Finding among crystals of space group P-43m a crystal with a target band gap

The exercise asked which of 10 crystals of space group P-43m had a band gap of 1.92 eV, within 0.08 eV. The band gap was calculated with HSE03 in VASP, one candidate at a time. The calculations started from structures that had been relaxed with PBE. The table below listed the candidates with their mean atomic mass, which was known before the search began.

```
candidate,mean atomic mass (u)
CuAg3Cl4,66.12
Cu3AgCl4,55.04
In4As3P,89.38
SiSn7,107.38
B4Sb3P,54.94
Ge5C3,49.90
Al3InAs4,61.93
In4Sb3P,106.94
SiC7,14.02
B4SbAs3,48.72
```

Among crystals of space group P-43m, earlier results showed that the band gap was mostly smaller where the mean atomic mass was higher. The search followed this trend.

1. The first candidate was Al3InAs4, whose band gap came out as 1.78 eV.
2. The value lay below the target, so the search moved to a lower mean atomic mass. For Cu3AgCl4, with 55.04 u, the calculation gave 1.93 eV.

The value was close enough to 1.92 eV, and the search stopped with this crystal.